Among 11 crystals that contain barium, the search is for a crystal with a mean nearest-neighbour distance of 2.0025 Å, allowing 0.0400 Å. Each candidate's mean nearest-neighbour distance is computed in turn with r2SCAN in the unnamed code. For each candidate, the mean atomic mass is available in advance, as shown here.

```
candidate           mean atomic mass (u)
RbKBa3Sr3 (Pm)                     99.93
BaCaW2O8 (I-4)                     56.09
BaAlGe (P-6m2)                     78.98
BaCaScTaO6 (F-43m)                 49.93
BaCaW2S8 (I-4)                     66.80
Ba2FeBiO6 (Fm-3m)                  63.55
Ba2IClF2 (P4mm)                    79.17
Ba2RuBO6 (Fm-3m)                   48.25
Ba2ZrSnO6 (Fm-3m)                  58.06
BaSr2CaSb2O (I4mm)                 87.45
BaTi2PbO6 (I4mm)                   53.63
```

For crystals that contain barium, earlier work suggests a general tendency: where the mean atomic mass is higher, the mean nearest-neighbour distance is mostly larger as well. The search makes use of this.

1. Beginning with Ba2FeBiO6, the mean nearest-neighbour distance is found to be 2.1403 Å.
2. Since the value is too high, the next candidate should have a lower mean atomic mass. Ba2ZrSnO6, with 58.06 u, gives 2.2483 Å.
3. Contrary to expectation, Ba2ZrSnO6 lies further from the target. The mean atomic mass alone does not decide the outcome, and the search goes on. Since the value is too high, the next candidate should have a lower mean atomic mass. BaTi2PbO6, with 53.63 u, gives 2.0299 Å.

This crystal is therefore the one sought, and the search ends here.